### Which of the films that contain nitrogen has the wanted band gap

Among 12 films that contain nitrogen, we look for one with a band gap of 1.86 eV, within 0.10 eV. The band gap is calculated for one candidate at a time with PBEsol in VASP 6.6.1. The starting point is the mean nearest-neighbour distance of each candidate, which earlier calculations have already supplied:

| candidate | crystal structure | film | mean nearest-neighbour distance (Å) |
|---|---|---|---|
| MgSiN2(010) | Pna2_1 | 9.7 Å | 1.793 |
| Zr2N(001) | rutile | 6.6 Å | 2.134 |
| Zr2HfCN2(10-10) | P-3m1 | 11.2 Å | 2.170 |
| AlGa2N3(10-10) | – | 8 Å, Al at the surface | 1.851 |
| Sc3InN4(010) | C2/m | 8.0 Å | 2.142 |
| Zr2Hf3N5(010) | Immm | 4.5 Å | 2.205 |
| AlN(10-10) | wurtzite | 10.8 Å | 1.840 |
| Y2AlInN4(11-20) | P3m1 | 9.0 Å | 2.039 |
| ZrNF(001) | P2_1/c | 10.6 Å | 2.071 |
| AlGa2As2N(100) | I-4m2 | 7.5 Å | 2.183 |
| HfTi2N3(10-10) | P-3m1 | 10.6 Å | 2.043 |
| Sc3AlN4(100) | I4/mmm | 6.6 Å | 2.108 |

In earlier results for films that contain nitrogen, the mean nearest-neighbour distance and the band gap have mostly moved in opposite directions, so that a larger mean nearest-neighbour distance meant a smaller band gap. The search follows this trend.

1. The calculation for Sc3InN4(010), the first candidate, gives 0.43 eV.
2. To bring the value up toward the target, we take Y2AlInN4(11-20), with a smaller mean nearest-neighbour distance of 2.039 Å. Its result is 1.08 eV.
3. The last result lies below the target, which calls for a smaller mean nearest-neighbour distance. The candidate AlGa2N3(10-10), at 1.851 Å, yields 1.80 eV.

The target of 1.86 eV has now been reached closely enough, and this crystal ends the search after three runs.